At which thickness of a film with (11-20) faces does the band gap of AlBN2 (P3m1) come to 2.433 eV? The tolerance is 0.040 eV. To answer this, I ran PBE calculations in VASP. We were limited to runs at 4.3, 5.7, 7.2 and 8.6 Å.

The first calculation is at 8.6 Å. The result is 2.668 eV.

A value above the target at the end of the range leaves only one direction open. The run with 5.7 Å comes next and gives 2.304 eV.

The target lies between the results at 5.7 Å and 8.6 Å. So the next run is at 7.2 Å, between them. It gives 2.422 eV.

This value is close enough to 2.433 eV. No further runs are needed.